Searching crystals of three elements for a chosen bulk modulus

The goal is a crystal with a bulk modulus of 223.66 GPa, within 7.00 GPa, from a pool of 14 crystals of three elements. Calculations with PET-MAD-S 1.6, run in UPET, check the candidates one by one.

Each candidate's mean nearest-neighbour distance has been calculated before. The values are as follows.

```
candidate	mean nearest-neighbour distance (Å)
Li2AlIn (Heusler)	2.82
TiNbO4 (Pmn2_1)	1.97
Ti8Si7Ge (Fmmm)	2.61
BaCd2P2 (P-3m1)	2.79
In2MoB2 (Imm2)	2.10
Ge4Te3S (Pm-3m)	2.93
LiY6Sc (P-6m2)	3.46
YScN2 (Cm)	2.30
Hg2SeS (R-3m)	2.81
GaCuS2 (P3m1)	2.24
Ga3InSb4 (P-43m)	2.69
AlTlAs2 (P4/mmm)	2.78
Ta2Nb3N5 (Amm2)	2.22
K3AuSi4 (Pmmn)	2.76
```

Within crystals of three elements, earlier results link a larger mean nearest-neighbour distance to a lower bulk modulus in most cases. That link steers the choice.

The search starts with LiY6Sc, whose bulk modulus turns out to be 33.33 GPa.

The result is too low. Aiming higher, we pick a candidate with a smaller mean nearest-neighbour distance, namely YScN2 with 2.30 Å, and obtain 161.05 GPa.

The value is below the target, so the next choice is TiNbO4, with a smaller mean nearest-neighbour distance of 1.97 Å, and it gives 219.48 GPa.

That is close enough to the target to end the search, after three runs, with this crystal.